### Selecting one of the crystals of four elements by its Debye temperature

The problem is to find which of 11 crystals of four elements has a Debye temperature of 629.81 K, within 20.00 K. The Debye temperature is calculated with PET-OMat-S in UPET, for one candidate at a time. The table below lists the mean nearest-neighbour distance of the candidates, as obtained in earlier calculations.

```
candidate    structure  mean nearest-neighbour distance (Å)
Mg2AlCuTe4       I-42m                               2.6834
TiNbVSi6            P2                               2.5289
Ti2TaRu4W       P4/mmm                               2.6963
HfTiSnN3          I4mm                               2.2197
AlInB4N6          P3m1                               1.6331
In4Sb2PN           R3m                               2.5419
CrW2MoN4            Cm                               2.1131
CoNiSi2Ge2         R3m                               2.3827
TaNbMoP3          P3m1                               2.5075
Ga2In2Sb3As       Pmm2                               2.6904
Cs2SnPbCl6      P4/mmm                               3.0611
```

Among crystals of four elements, a larger mean nearest-neighbour distance has mostly gone together with a lower Debye temperature in earlier results. We use this tendency to choose among the candidates.

1. For TaNbMoP3, the first candidate, the Debye temperature is found to be 513.53 K.
2. The result falls short of the target. We therefore turn to CoNiSi2Ge2, whose mean nearest-neighbour distance is smaller at 2.3827 Å, and obtain 334.73 K.
3. The result for CoNiSi2Ge2 has moved away from the target, contrary to the rule of thumb. Evidently the mean nearest-neighbour distance is not all that determines the outcome. The search continues. As the result is too low, we proceed to HfTiSnN3, whose mean nearest-neighbour distance of 2.2197 Å is smaller. The calculation gives 462.31 K.
4. Joining the last two results by a straight line, we expect the target at a mean nearest-neighbour distance of roughly 2.0057 Å. Among the candidates left, CrW2MoN4 (2.1131 Å) is nearest, and its result is 642.12 K.

This crystal is therefore the one sought, and the search ends here.